The aim is to find the uniaxial strain along z at which TiO2 (rutile) has an energy above the undeformed crystal of 10.4 meV/atom, to within 0.8 meV/atom. Calculations were carried out with LDA in the unnamed plane-wave code. Results can be obtained at -3, -2.4, -1.8, -1.2 and -0.6 %, but not at intermediate or further settings.

The first run, at -1.8 %, gives 5.6 meV/atom. So far the value is too low. It is known that the energy rises as the crystal is deformed further. The search therefore continues with -2.4 %, and the result is 10.0 meV/atom. As this lies within the tolerance around the target value, 10.4 meV/atom, the search stops here after two runs.